Task: find which of 9 crystals of three elements has a volume per atom of 17.2 Å³, within 0.5 Å³. The volume per atom is calculated for one candidate at a time with PBEsol in the unnamed code.

For guidance, the mean atomic mass of each candidate is known and tabulated here.

```
candidate         structure  mean atomic mass (u)
NiPd5Sn8                 P1                   110
BaTiO3                 P4mm                    47
Hf3SnO8               I-42m                    65
Pb2TeO5                C2/m                    78
LiInSe2            I4_1/amd                    70
Ga2In5N7                R3m                    58
Hf3SnO8                Cmmm                    65
In4BiAs3              P-43m                   112
BaTiSe3    cubic perovskite                    84
```

The choice of candidates follows a trend seen earlier for crystals of three elements. Where the mean atomic mass is higher, the volume per atom is mostly larger as well. The search begins with In4BiAs3, for which the result is 30.5 Å³. The result is too high. Hf3SnO8 (I-42m), with a lower mean atomic mass (65 u), follows and gives 11.1 Å³. The last two results, joined by a straight line, point to a mean atomic mass of roughly 80 u. Next: Pb2TeO5 (78 u), result 17.3 Å³. That matches the target of 17.2 Å³, so this crystal is the one sought. The search is complete after three runs.